## Finding the biaxial strain in the (001) plane that gives LaCN2Cl (P2_1/m) a wanted band gap

Calculations with PBEsol in VASP 6.6.1 are used to determine the biaxial strain in the (001) plane at which the band gap of LaCN2Cl (P2_1/m) comes to 3.265 eV, within a tolerance of 0.010 eV. The calculations, however, can only be carried out at 0, +1.5, +3 and +4.5 %, and at no other settings.

Starting at 0 %, we obtain 3.320 eV. With the first setting at the end of the range giving a value that is too high, there is only one direction left in which to look. The search therefore continues with +3 %, which yields 3.197 eV.

The linear estimate based on the two most recent runs is about +1.3 %. Since +1.5 % is the nearest setting available, we calculate there and find 3.267 eV. With this result inside the tolerance, the search stops, having taken three runs in total.